## Finding the biaxial strain in the (10-10) plane that gives SiC (P6_3mc) the wanted strain normal to the plane

Our question is this: which biaxial strain in the (10-10) plane brings the strain normal to the plane of SiC (P6_3mc) to 0.196 %, to within 0.040 %? To find out, we run calculations with PET-MAD-S 1.6 in UPET 0.3.1. One practical point before we go on: calculations can be done only at -1, -0.5, +0.5 and +1 %.

The first run, at +1 %, gives -0.361 %. Our result is too low, so we need to move the setting. We know that a crystal that is stretched in a plane usually gets thinner across it. That points us to +0.5 %, which gives -0.190 %. With a straight line through the two latest results, we expect the target near -0.63 %. The nearest setting we have is -0.5 %, and there we get 0.168 %. That is close enough to the target of 0.196 %, so the search stops here after three runs.